### A search among crystals that contain tin for a chosen elastic constant C33

This search looks among 10 crystals that contain tin for an elastic constant C33 of 73 GPa within 8 GPa. Candidates are taken one by one, and each is calculated with PET-OMat-S in UPET.

The table below gives the volume per atom for each candidate, taken from earlier calculations.

\begin{tabular}{lr}
\hline
candidate & volume per atom (Å³) \\
\hline
ZnGa2SnN4 (I-42m) & 12.807 \\
NiAuPdSn (P3m1) & 18.622 \\
Y2CdPdSn4 (P4/mmm) & 23.784 \\
ZnSnO3 (R-3) & 11.926 \\
HfSiSn2O8 (I-4) & 10.861 \\
MgSnSe3 (R-3) & 25.363 \\
ZrSi5SnC5 (P3) & 12.672 \\
Al4Sn (R-3m) & 19.193 \\
CaY2SnS6 (P-6m2) & 26.047 \\
InNiAuSn (P3m1) & 20.174 \\
\hline
\end{tabular}

Earlier results for crystals that contain tin show that those with a larger volume per atom mostly have a lower elastic constant C33, and we use this to guide the choice.

We start with InNiAuSn, which gives 169 GPa. The result is too high. Going to a larger volume per atom leads us to CaY2SnS6 (volume per atom 26.047 Å³), with a result of 61 GPa. From a straight line through the two most recent results, the target corresponds to a volume per atom of about 25.394 Å³. The closest remaining crystal is MgSnSe3 (25.363 Å³), with a result of 76 GPa. The result is within the tolerance, so this is the crystal we were looking for.